# Tuning the volume per atom of SiC (wurtzite) through the share of Si replaced by Zr

The question is at what share of Si replaced by Zr the volume per atom of SiC (wurtzite) equals 13.77 Å³, give or take 0.20 Å³. Each run is a PET-OMat-S calculation in UPET. The available settings are 0, 12.5, 50, 75 and 100 %, and no others.

Run one is at 12.5 % and yields 11.20 Å³.

The value is below the target. To see which way the setting acts, we try 0 % and get 10.50 Å³.

The last two runs, joined by a straight line, point to about 58 %. So the next run is at 50 %, the nearest setting available, and it gives 13.05 Å³.

A straight line through the last two runs reaches the target at about 64 %. The nearest available setting is 75 %, which gives 14.28 Å³.

Between 50 % and 75 % there are no other settings, and the target of 13.77 Å³ lies between their results. Neither result is within the tolerance, so no setting fits. The best we have is 75 %, giving 14.28 Å³. A linear estimate places the target near 65 %.